### Setting the lattice parameter c of La2PdO4 (I4/mmm) through the pressure

Using PBE in CP2K 2026.2, I looked for the pressure that brings the lattice parameter c of La2PdO4 (I4/mmm) to 12.498 Å, to within 0.020 Å. I should say that runs are possible at 0, 2, 4, 6 and 8 GPa and at nothing in between.

The first run was at 0 GPa, with a result of 12.693 Å. The value so far is too high. Since pressure usually shortens the lattice parameters, the next setting belongs on the side that corrects this, so I tried 2 GPa, which gives 12.589 Å.

Drawing a straight line through the last two results puts the target at roughly 3.8 GPa. The closest setting I could use was 4 GPa, and it gave 12.492 Å. That meets the target within the tolerance, so there was no need to go further. In all, the search used three runs.